## Selecting among crystals of space group Cm that contain nitrogen by mean nearest-neighbour distance

The task is to find which of 9 crystals of space group Cm that contain nitrogen has a mean nearest-neighbour distance of 1.75 Å, within 0.02 Å. The mean nearest-neighbour distance is calculated for one candidate at a time with PET-OMAD-S in UPET.

The mean atomic mass of each candidate is already known and is listed below.

| candidate | mean atomic mass (u) |
|---|---|
| InB2AsN2 | 39.90 |
| B2PN | 16.65 |
| AlGa3In2N6 | 45.82 |
| YGaInN3 | 52.58 |
| Sc4Al2InN7 | 31.90 |
| AlGa2BN4 | 29.16 |
| Hf2SiGe3N8 | 51.07 |
| YScIn4N6 | 56.43 |
| Hf2CN | 95.75 |

Earlier results for crystals of space group Cm that contain nitrogen show that those with a higher mean atomic mass mostly have a larger mean nearest-neighbour distance. The search uses this to choose the next candidate. The search starts with B2PN, which gives 1.69 Å. Too low. The next candidate, AlGa2BN4, has a higher mean atomic mass of 29.16 u and gives 1.74 Å. With this value inside the tolerance, the crystal is the one sought, and the workflow finishes after two runs.